The problem is to find which of 11 films with (110) faces has a density of states near the Fermi level of 0.34 states/eV per atom, within 0.02 states/eV per atom. The density of states near the Fermi level is calculated with r2SCAN in the unnamed code, for one candidate at a time.

Earlier calculations provide the mean nearest-neighbour distance for every candidate. These values are collected below.

| candidate | crystal structure | film | mean nearest-neighbour distance (Å) |
|---|---|---|---|
| InAu3Sb2(110) | I4/mmm | 5.6 Å | 2.739 |
| LiGaAu(110) | half-Heusler | 19.1 Å | 2.574 |
| MoAs2(110) | C2/m | 9.1 Å | 2.531 |
| Al2NiCu(110) | P4/mmm | 4.1 Å | 2.462 |
| Zr4AgAu(110) | P4/mmm | 4.6 Å | 2.844 |
| Sc5NiAg4(110) | P4/mmm | 4.6 Å | 2.684 |
| Al3CuRu2(110) | P4/mmm | 8.6 Å | 2.521 |
| TiCu(110) | P4/nmm | 8.8 Å | 2.530 |
| Ti2FeRu(110) | – | 8 Å, Ru at the surface | 2.528 |
| Ta8Au(110) | I4/mmm | 20.4 Å | 2.823 |
| Ru2Mo(110) | C2/m | 10.5 Å | 2.540 |

Since earlier results for films with (110) faces show that a larger mean nearest-neighbour distance mostly accompanies a higher density of states near the Fermi level, we let the mean nearest-neighbour distance guide the choice.

For MoAs2(110), the first candidate, the density of states near the Fermi level is found to be 0.58 states/eV per atom. Too high a value calls for a smaller mean nearest-neighbour distance. The next candidate is Al2NiCu(110), at 2.462 Å, and it yields 0.34 states/eV per atom. The value is within the tolerance of the target, and this crystal is the one sought.